Which of 8 crystals of two elements has an elastic constant C44 of 17.56 GPa, within 2.00 GPa? We calculate the elastic constant C44 for one candidate at a time, using revPBE in GPAW.

We already have the volume per atom for each candidate from earlier calculations. Here they are.

```
candidate     structure  volume per atom (Å³)
AlN         zinc blende                  10.9
Mg2Pt      antifluorite                  21.1
PbS           rock salt                  27.7
MgTe           wurtzite                  35.3
PbTe          rock salt                  36.2
PbSe          rock salt                  30.7
TiCo          CsCl type                  13.6
AlSb           wurtzite                  30.6
```

For crystals of two elements, earlier results show that the volume per atom and the elastic constant C44 mostly move in opposite ways. So a larger volume per atom points to a lower elastic constant C44. I chose candidates with this in mind.

1. We start with Mg2Pt. The result is 22.04 GPa.
2. Since the result is too high, we look for a larger volume per atom. PbS has 27.7 Å³. Its result is 20.07 GPa.
3. From the last two results, a straight line suggests a volume per atom near 36.1 Å³. We take PbTe, whose volume per atom is 36.2 Å³. The result is 14.01 GPa.
4. We draw a straight line through the last two results. It meets the target at a volume per atom of about 31.2 Å³. The nearest remaining crystal is PbSe (30.7 Å³). Its result is 17.22 GPa.

This is within the tolerance. So this crystal is the one, found after four runs.